### Finding the strain along [001] under uniaxial stress that gives Ga2InN3 (I-4m2) a chosen minimum direct gap

For Ga2InN3 (I-4m2), I searched for the strain along [001] under uniaxial stress that gives a minimum direct gap of 0.67 eV within 0.01 eV, using calculations with LDA in FLEUR. For the geometry of each crystal I used structures relaxed earlier with PBEsol. I could only run the calculations at -2, -1, 0, +1 and +2 %.

My first run, at -1 %, gave 0.73 eV. The first result was too high. To see which direction would bring it down, I also calculated at +1 % and got 0.67 eV. That is close enough to the target of 0.67 eV, and the search ended after two runs.